Using VASP 6.6.1 and r2SCAN, a series of runs was performed on Cd2Pb3Te5 (C2/m) to locate the share of Te replaced by Se at which its volume per atom equals 26.829 Å³ within 0.300 Å³. Only the following settings can be computed: 0, 20, 60, 80 and 100 %.

Starting at 80 %, the calculation returns 27.932 Å³. This is above the target. Since a single run does not show which direction to take, a second run is made at 60 %, giving 28.996 Å³.

Reversing direction to 100 % gives 26.936 Å³, as the previous step had led away from the target. The tolerance is satisfied with this run, which concludes the search after three runs.